We wish to determine the share of Se replaced by S for which GaAgHg2Se4 (I-42m) has a density of 6.587 g/cm³, allowing a tolerance of 0.030 g/cm³. Each trial is a calculation with PET-OMat-S, carried out in UPET 0.3.1. Only the settings 0, 25, 50, 75 and 100 % may be used for runs. Intermediate values are not accessible.

The first run, at 75 %, gives 6.168 g/cm³. This is too low. With a single run the direction is not yet known, so a second run is made at 100 %. It gives 5.993 g/cm³.

Drawing a straight line through the two most recent points, we expect the target at roughly 15 %. The closest setting we can use is 25 %. It gives 6.458 g/cm³. From a linear estimate based on the last two runs, the target should be reached at about 4 %. The run at 0 %, the nearest possible setting, gives 6.574 g/cm³. This lies within the tolerance of the target, and the search ends here after four runs.